The question was at which strain along [110] under uniaxial stress the volume per atom of TiRu (CsCl type) reaches 14.491 Å³, within 0.010 Å³. It was answered by calculations with PW91 in GPAW. No runs can be made at settings other than -2.4, -1.2, 0, +1.2 and +2.4 %.

A first run was made at 0 % and gave 14.612 Å³. So far the value is too high. The next setting, −1.2 %, was picked on the side indicated by the fact that stretching a crystal usually gives it more volume, and it gave 14.548 Å³. A linear estimate from the last two runs puts the target at about −2.3 %, so the nearest setting available, −2.4 %, was used next. It gave 14.487 Å³. This lies within the tolerance, and the search was stopped after three runs.